# A worked example: setting the in-plane stress of FeNi6Pt (Fm-3m) through the biaxial strain in the (111) plane

Here the aim is to adjust the biaxial strain in the (111) plane until the in-plane stress of FeNi6Pt (Fm-3m) comes within 0.80 GPa of −8.54 GPa. Each run is a calculation with EAM in LAMMPS. The calculations can be carried out only at the following settings: -2, -1, +1 and +2 %.

To begin with, we try +2 %, and the result is 6.78 GPa.

The value so far is too high. We know that more stretching needs more tensile stress, so the next setting to try is −1 %. It gives −4.20 GPa.

If we draw a straight line through the last two runs, it meets the target at roughly −2.2 %. We therefore take the nearest available setting, −2 %, and obtain −8.95 GPa.

The result meets the target of −8.54 GPa within the tolerance, and no further runs are needed.